**Picking from crystals that contain palladium a crystal with the right density of states at the Fermi level**

I looked for one of 9 crystals that contain palladium with a density of states at the Fermi level of 0.44 states/eV per atom within 0.03 states/eV per atom, calculating the candidates one by one with PBE in the unnamed plane-wave code. Here are the volumes per atom of the candidates, as known from previous calculations:

| candidate | structure | volume per atom (Å³) |
|---|---|---|
| FeCoPd2 | P4/mmm | 13.584 |
| Pd2BiSb | P-6m2 | 22.204 |
| Pd2SnBi | P-6m2 | 21.983 |
| NiPd | R-3m | 13.362 |
| CuAgPd2 | C2/m | 15.113 |
| MnFe2Co2NiPdPt | R3m | 12.991 |
| Al2GaPd2Pt | Cmmm | 14.785 |
| AgHgPd2 | C2/m | 17.263 |
| PdF2 | rutile | 14.150 |

I chose candidates with one trend in mind: in earlier results for crystals that contain palladium, those with a larger volume per atom tend to have a lower density of states at the Fermi level.

I started with FeCoPd2, which came out at 0.80 states/eV per atom.

Too high, so I moved to a crystal with a larger volume per atom, namely AgHgPd2 (17.263 Å³), which gave 0.50 states/eV per atom.

Being above the target, this pointed towards a larger volume per atom, so I took Pd2SnBi next, with a volume per atom of 21.983 Å³, and got 0.42 states/eV per atom.

So this is the crystal in question, and the search ended after three runs.